Screening crystals that contain manganese for a target formation energy

We have 8 crystals that contain manganese and want one whose formation energy is -0.096 eV/atom, give or take 0.020 eV/atom. The formation energy is calculated with VASP at the PBEsol level, one crystal at a time.

The mean atomic mass is already known for all the candidates. It is listed below.

| candidate | mean atomic mass (u) |
|---|---|
| MnCoCu5Pd (Pmm2) | 67.3 |
| MnZn4Ni3 (P4/mmm) | 61.6 |
| Mn3Fe6Si2Ge (Immm) | 52.4 |
| TiMnZnPb (Pmm2) | 93.8 |
| Mn3Ni8Pt (C2/m) | 69.1 |
| MnFeB8 (P2/m) | 19.7 |
| La4Mn3CoSi4 (Pmm2) | 74.3 |
| Mn3TeSe2 (P3m1) | 75.1 |

Among crystals that contain manganese, a higher mean atomic mass has mostly gone with a higher formation energy in earlier results, and this helps us decide what to try next.

First, La4Mn3CoSi4: the calculation gives -0.571 eV/atom. That is too low, so we pick a crystal with a higher mean atomic mass: TiMnZnPb, whose mean atomic mass is 93.8 u. It gives 0.185 eV/atom. A linear estimate from the last two results suggests a mean atomic mass of about 86.6 u. Among those left, Mn3TeSe2 is nearest at 75.1 u. Its result is -0.020 eV/atom. It is worth pausing to see why we stop here. The guiding rule, together with what we have calculated, tells us that mean atomic mass ought to lie between 74.3 u and 75.1 u. When we check the remaining candidates, none of them does. The best result we obtained was for Mn3TeSe2, at -0.020 eV/atom, after three runs in all.